**A target minimum optical phonon frequency in crystals of space group P3m1 that contain nitrogen**

Here's the question. We have 10 crystals of space group P3m1 that contain nitrogen. Which one has a minimum optical phonon frequency of 57.55 cm⁻¹, within 6.00 cm⁻¹? We calculate the minimum optical phonon frequency with PBEsol in SIESTA, one candidate at a time.

Each candidate has a known bulk modulus from earlier calculations. They are listed below.

```
candidate	bulk modulus (GPa)
GaBN2	246
AlInSbN	69
MgSnN2	114
ScInN2	134
MgGeN2	127
TiNb2MoN4	334
B2PN	219
AlGaPN	113
Al2PN	111
YGaN2	128
```

Earlier results on crystals of space group P3m1 that contain nitrogen tell us something. Bulk moduli and minimum optical phonon frequencies mostly rise together there. A higher bulk modulus points to a higher minimum optical phonon frequency. That guides the search.

The first run is Al2PN, and it gives 139.01 cm⁻¹. The value is too high, so we move to a lower bulk modulus. We take AlInSbN (69 GPa) and get 60.22 cm⁻¹. This crystal fits. The search ends here.